We sought which of 12 point defects in crystals that contain gallium has a maximum gap near the Fermi level of 1.837 eV, within 0.080 eV, calculating the maximum gap near the Fermi level one candidate at a time with r2SCAN+rVV10 in the unnamed code. Earlier calculations provide the distance to the site's neighbours for every candidate, as summarized below.

| candidate | crystal structure | defect | mean distance to neighbours (Å) |
|---|---|---|---|
| GaN | zinc blende | B-doped, cell of 32 atoms | 1.651 |
| Ga3InAs4 | Amm2 | Zn-doped, cell of 32 atoms | 2.414 |
| Sc3Ga2InN6 | Cm | C-doped, cell of 24 atoms | 2.235 |
| Ga3In4AsP6 | Cm | Sn-doped, cell of 28 atoms | 2.670 |
| Ga2Te5 | I4/m | Al-doped, cell of 56 atoms | 2.644 |
| AlGa7Se5S3 | P3m1 | In-doped, cell of 48 atoms | 2.543 |
| GaIn3Se3S | – | 8.33% Pb, sheet | 2.851 |
| InGaZnO4 | R3m | Si-doped, cell of 28 atoms | 1.756 |
| Ti2GaPt2Sb | I-42d | V-doped, cell of 24 atoms | 2.863 |
| GaCdSbS | R3m | Hg-doped, cell of 28 atoms | 2.688 |
| ScGa2InO6 | R3 | Al-doped, cell of 40 atoms | 1.971 |
| Ga3B4P7 | I-4m2 | 16.7% Ge | 2.301 |

Earlier results for point defects in crystals that contain gallium show that those with a larger distance to the site's neighbours mostly have a smaller maximum gap near the Fermi level. This guides the choice among the candidates.

The first candidate is Zn-doped Ga3InAs4, with a calculated maximum gap near the Fermi level of 0.508 eV.

Since the result falls short of the target, we moved to a smaller distance to the site's neighbours and calculated Si-doped InGaZnO4 (1.756 Å), obtaining 1.783 eV.

The search therefore ends with this crystal, which is the one that was sought.